# Computational screening of crystals that contain sulfur by minimum direct gap

One at a time, 14 crystals that contain sulfur are calculated with PBE+D3(BJ) in CP2K until one gives a minimum direct gap of 1.1 eV within 0.1 eV. The structures used here come from relaxations with PBEsol. Below, the candidates are listed with their known mean atomic mass.

```
candidate    structure  mean atomic mass (u)
Li2GePbS4          I-4                    53
MgZn3SeS3          R3m                    49
CdHgS2            P3m1                    94
Cs4Au6S5          P31m                   125
GaBSO2            Ima2                    29
ZnHgSiSe2S2        P-4                    74
Zn3HgS4           P3m1                    66
Mg2Zn2Te3S          Pm                    74
CuSbS2            Pnma                    62
AgGaS2           I-42d                    60
LiGaS2            P2_1                    35
Zn3TeSeS          P3m1                    72
Zn3Cd2HgS6        P3m1                    68
Zn5Te2S3            C2                    68
```

For crystals that contain sulfur, earlier results show that a higher mean atomic mass mostly goes with a smaller minimum direct gap. This trend guides the choice of the next candidate. For CuSbS2, the first candidate, the calculated minimum direct gap is 0.9 eV. Next is Li2GePbS4, whose mean atomic mass of 53 u is lower. Its result is 1.7 eV. Following a straight line through the last two results points to a mean atomic mass of roughly 60 u. The nearest candidate, AgGaS2 with 60 u, gives 1.1 eV. The result matches the target of 1.1 eV, so this crystal is the one sought.